## Step by step: reaching a chosen longitudinal speed of sound in LiF (rock salt) by changing the pressure

We want to find the pressure at which LiF (rock salt) has a longitudinal speed of sound of 8.44 km/s, allowing 0.09 km/s either way. Each run is a calculation with PBEsol in VASP 6.6.1. Runs are available at 0, 5, 10, 15 and 20 GPa and at no other settings.

We start at 0 GPa and get 7.38 km/s.

The value from the first run, made at the end of the range, is too low. The remaining settings all lie on one side, so 10 GPa comes next. It yields 8.44 km/s.

This result is close enough to the target, so the search stops after two runs.